For AlIn3Pt2 (Cmmm), the mean nearest-neighbour distance depends on the biaxial strain in the (001) plane. Runs with PET-MAD-S 1.6 in UPET find the biaxial strain in the (001) plane that gives 2.658 Å, within 0.002 Å. Only the settings -4.5, -3, -1.5 and 0 % can be computed.

Run 1 is at -3 %. It gives 2.629 Å. The value is too low. We know that stretching a crystal usually moves its atoms apart. So we move to -1.5 %. The result is 2.647 Å. From the last two runs, a straight line puts the target at about -0.6 %. At 0 %, the closest setting, the run gives 2.659 Å. The target 2.658 Å is met within the tolerance. The search ends here.